Among 14 crystals of space group Cm, one with a band gap of 4.099 eV within 0.200 eV is searched for. Each candidate is calculated in turn with HSE06 using the unnamed plane-wave code. For each candidate, the known mean atomic mass is given in the following table.

| candidate | mean atomic mass (u) |
|---|---|
| SrCa5Li3Pt3 | 74.51 |
| Zn3CdSe4 | 78.05 |
| Zr3SnO8 | 43.36 |
| Ag3Te2C3SN3 | 57.41 |
| Zn3HgSe4 | 89.08 |
| Al3GaGeSb2Te | 74.30 |
| Ga3BAs3N | 57.34 |
| MgZn3Se4 | 67.04 |
| ZnHg3Se4 | 122.88 |
| MgInAgSe3 | 80.65 |
| BaSr3CaO5 | 52.03 |
| TaW2CN2 | 98.11 |
| Mg5CdS6 | 35.52 |
| TiAu4Pt4 | 179.56 |

Earlier results for crystals of space group Cm show that those with a higher mean atomic mass mostly have a smaller band gap. This is used to guide the choice of candidates.

For Ga3BAs3N, the first candidate, the band gap comes out as 0.000 eV. Since the value is too low, Zr3SnO8 is calculated next for its lower mean atomic mass of 43.36 u. The result is 5.540 eV. A straight line through the last two results puts the target at a mean atomic mass of about 47.00 u. BaSr3CaO5 comes nearest among those left (52.03 u) and gives 4.106 eV. This matches 4.099 eV within the tolerance, so the search is concluded with this crystal.